**Finding the strain along [0001] under uniaxial stress that gives ZrTe (WC type) a chosen transverse strain**

For ZrTe (WC type), we look for the strain along [0001] under uniaxial stress at which the transverse strain equals −0.50 % within 0.10 %. Each run uses PBEsol in the unnamed plane-wave code. The calculations cover only the settings -2.4, -1.2, +1.2 and +2.4 %.

At −1.2 %, the starting point, the calculation yields 0.53 %. The value so far is too high. Since a crystal that is stretched in one direction usually shrinks across it, the next run moves to +2.4 %, which gives −0.99 %. From a linear estimate through the last two points, the target lies at about +1.2 %. At +1.2 %, the closest available setting, the calculation gives −0.51 %. The value falls within the tolerance, which concludes the search.